The question for AlIn4As5 (Cm) is at which strain along [010] under uniaxial stress its mean nearest-neighbour distance reaches 2.5684 Å, within 0.0009 Å. We answer it with PBEsol calculations in VASP. The available settings are -3, -1.5, 0, +1.5 and +3 %, and any answer must come from this list.

The search begins at 0 %, with a result of 2.5645 Å. Our current value was too low. Physics helps here: stretching a crystal usually moves its atoms apart. That fixes the side of the next setting, +3 %, and the run there gave 2.5713 Å. Drawing a straight line through the last two results puts the target at roughly +1.7 %. The next run was therefore at +1.5 %, the nearest available setting, and gives 2.5684 Å. That meets the target of 2.5684 Å within the tolerance, which ends the search after three runs.